**Screening crystals that contain tantalum for a target formation energy**

Among 12 crystals that contain tantalum, we searched for one with a formation energy of −2.760 eV/atom, within 0.100 eV/atom, calculating one candidate at a time with GPAW 26.7.0 at the r2SCAN level. Earlier calculations provide the mean nearest-neighbour distance for every candidate, as summarized below.

```
candidate      structure  mean nearest-neighbour distance (Å)
KTaS3                R3m                               2.5000
TaNb3O8             Cmmm                               1.9920
Lu2TaNbO8          I-4m2                               1.9017
TiTaCo6            P-6m2                               2.4523
K2TaCl6            Fm-3m                               2.6399
HfTaNb2C4           Cmmm                               2.2412
TaCuBr2F            Pmmm                               2.4848
Ta3Sb              Pm-3n                               2.7153
Ti2Ta2NbVC6         Amm2                               2.1425
Ti2TaNbCu2Ru2       Pmmm                               2.6740
TaRe2WP4            Amm2                               2.4453
YTaSi2            Pmc2_1                               2.5821
```

In earlier results for crystals that contain tantalum, crystals with a larger mean nearest-neighbour distance mostly had a higher formation energy as well, which guides the selection here.

We began with TiTaCo6, whose formation energy comes out as −0.061 eV/atom. Being too high, this led us to a candidate with a smaller mean nearest-neighbour distance, namely Lu2TaNbO8 (1.9017 Å), for which the calculation gives −3.345 eV/atom. On a linear estimate, the target should be met at a mean nearest-neighbour distance near 1.9998 Å. TaNb3O8, with a mean nearest-neighbour distance of 1.9920 Å, is the nearest of the remaining crystals and gives −2.794 eV/atom. With this result, the search has found the crystal it was looking for, after three runs.